**Finding the biaxial strain in its plane that gives Pd2TeSeS2 (single layer) a chosen minimum direct gap**

At what biaxial strain in its plane does the minimum direct gap of Pd2TeSeS2 (single layer) reach 1.538 eV, to within 0.005 eV? We answer this with calculations using PBE in GPAW 26.7.0. We can carry out runs at -1, 0, +1 and +2 % and at no other settings.

The first run, at +1 %, gives 1.479 eV. The value is too low, but from one run we cannot tell the direction. So we try 0 %, which gives 1.514 eV. Drawing a straight line through the last two results, we expect the target at roughly −0.7 %. We run at −1 %, the closest available setting, and obtain 1.539 eV. This meets the tolerance, and no further runs are needed.